## Picking one of the sheets that contain selenium by its minimum direct gap

The goal is to find which of 9 sheets that contain selenium has a minimum direct gap of 1.48 eV, within 0.04 eV. The minimum direct gap is calculated with PBE+D3(BJ) in GPAW 26.7.0, one candidate at a time. We begin with known values. The following table gives the mean nearest-neighbour distance of each candidate from earlier calculations.

| candidate | form | mean nearest-neighbour distance (Å) |
|---|---|---|
| Ga5InSe6 | 2 layers | 2.49 |
| Ga3Se2S | single layer | 2.43 |
| TiSeS | single layer | 2.46 |
| ZrHf4Se10 | single layer | 2.67 |
| In2SeS | turned 180°, Se over S | 2.59 |
| BiSbTe2Se | parallel, Te over Te | 3.00 |
| Zr2Se3S | 2 layers | 2.62 |
| Mo3TeSe4S | single layer | 2.51 |
| ScInSe3 | single layer | 2.58 |

Among sheets that contain selenium, a larger mean nearest-neighbour distance mostly goes with a smaller minimum direct gap. This is known from earlier results. It helps us choose the next candidate.

First, Ga3Se2S is calculated. The result is 2.28 eV. This result is too high. So the next candidate should have a larger mean nearest-neighbour distance. I chose ZrHf4Se10, with a mean nearest-neighbour distance of 2.67 Å. It gives 0.48 eV. I drew a straight line through the last two results. It meets the target at a mean nearest-neighbour distance of roughly 2.54 Å. Mo3TeSe4S is nearest to this, with 2.51 Å, and gives 1.51 eV. The result lies within the tolerance. This crystal is the answer, found after three runs.